## A target volume per atom among crystals of three elements

Which of 8 crystals of three elements has a volume per atom of 15.5 Å³, within 0.6 Å³? We calculate the volume per atom for one candidate at a time, using PET-OMAD-S in UPET 0.3.1.

Each candidate comes with a known mean atomic mass, as listed here.

```
candidate  structure  mean atomic mass (u)
In3Ag3Sn2       Pmm2                113.19
La3AlN         Pm-3m                 91.54
Sn6Te5Se        P2/m                119.10
NaAlO2         Fd-3m                 20.49
Ba3Zr2O7      I4/mmm                 58.87
Al2InN3       I4/mmm                 35.13
ZrCo3B2       P6/mmm                 48.27
Mg2InB6       P6/mmm                 25.37
```

Earlier results for crystals of three elements show that those with a higher mean atomic mass mostly have a larger volume per atom. We use this to guide the choice.

The first candidate is Sn6Te5Se, which gives 30.2 Å³. Too high. To bring the value down, we move to a lower mean atomic mass. The next candidate is ZrCo3B2 with 48.27 u, and it gives 10.0 Å³. The last two results define a straight line. It reaches the target at a mean atomic mass of roughly 67.56 u, so we take Ba3Zr2O7, with 58.87 u. The result is 15.8 Å³. This is within the tolerance of the target, so this crystal is the one we were looking for.